The search covers 9 crystals of four elements. Target: a band gap of 1.02 eV, within 0.04 eV. Each candidate is calculated in turn, with WC in Elk. Before these calculations, each structure was relaxed with PBEsol.

The table below gives the known mean atomic mass of each candidate.

```
candidate,structure,mean atomic mass (u)
Ge3TeSeS,P3m1,76.1
CaMgAsI,Pmm2,66.6
Al2GaInP4,P3m1,45.3
NiPd3Pt2Si3,Pm,94.7
AlBSbP,P3m1,47.6
LiGaInPt,F-43m,96.6
TiSnPb2O6,I4/m,67.7
LiGaAgPt,F-43m,94.9
HgPbSeS,R3m,129.7
```

Earlier results for crystals of four elements show a trend. Those with a higher mean atomic mass mostly have a smaller band gap. This guides the choice.

The first candidate is Ge3TeSeS. Its band gap comes out at 0.34 eV.

The value lies below the target. A candidate with a lower mean atomic mass is needed. Al2GaInP4, at 45.3 u, gives 1.05 eV.

The result matches 1.02 eV. This crystal is the answer.